For Fe3Co2 (I4/mmm), the biaxial strain in the (001) plane giving a density of 8.013 g/cm³ within 0.006 g/cm³ is sought by calculation (MEAM, LAMMPS). Only the following settings are open for runs: 0, +0.75, +1.5 and +2.25 %.

The first calculation, at 0 %, yields 8.131 g/cm³. With the value too high, +1.5 % is taken next, since stretching a crystal usually lowers its density. Obtained: 8.055 g/cm³.

The last two runs, joined by a straight line, put the target near +2.33 %. At +2.25 %, the nearest setting, the result is 8.014 g/cm³. The target was 8.013 g/cm³, and this result is within tolerance. Done.

Below is a list of each run from first to last.

```
strain (%)  density (g/cm³)
0                     8.131
1.5                   8.055
2.25                  8.014
```